## Searching crystals that contain aluminium for a crystal with a wanted Debye temperature

We search 11 crystals that contain aluminium for one with a Debye temperature of 334.5 K (to within 4.0 K), calculating candidates one by one with GFN1-xTB in tblite. Earlier calculations provide the following mean nearest-neighbour distances for the candidates.

| candidate | mean nearest-neighbour distance (Å) |
|---|---|
| AlAs (Pa-3) | 2.39 |
| Al8GaInP10 (Pm) | 2.41 |
| AlInP2 (R3m) | 2.43 |
| AlB3AsP3 (P3m1) | 2.06 |
| Al4As2PN (R3m) | 2.24 |
| Al2In3P5 (I-4m2) | 2.49 |
| AlIn2P3 (I-4m2) | 2.49 |
| Al6Ga2As7P (Cm) | 2.41 |
| Al2Ga2SbAs3 (Cmm2) | 2.46 |
| Al5BAs6 (Pmm2) | 2.30 |
| AlGa7As6P2 (R3) | 2.42 |

Earlier results for crystals that contain aluminium show that those with a larger mean nearest-neighbour distance mostly have a lower Debye temperature, which guides our choice among them. We start with Al2In3P5, which gives 313.6 K. The result is below the target. Next is Al2Ga2SbAs3, with a smaller mean nearest-neighbour distance of 2.46 Å, giving 254.8 K. The result for Al2Ga2SbAs3 moved away from the target, against the rule of thumb, so the mean nearest-neighbour distance is not all that counts. We continue the search. Since the value falls short, we try AlAs, whose mean nearest-neighbour distance is smaller at 2.39 Å. It gives 352.2 K. To bring the value down, the search moves to a larger mean nearest-neighbour distance and takes Al8GaInP10 (2.41 Å), which gives 409.0 K. For Al8GaInP10, the value went the wrong way despite its mean nearest-neighbour distance, which shows that other factors matter too. The search goes on. To bring the value down, the search moves to a larger mean nearest-neighbour distance and takes AlInP2 (2.43 Å), which gives 333.4 K. With this result the crystal meets the target of 334.5 K, and we stop after five runs.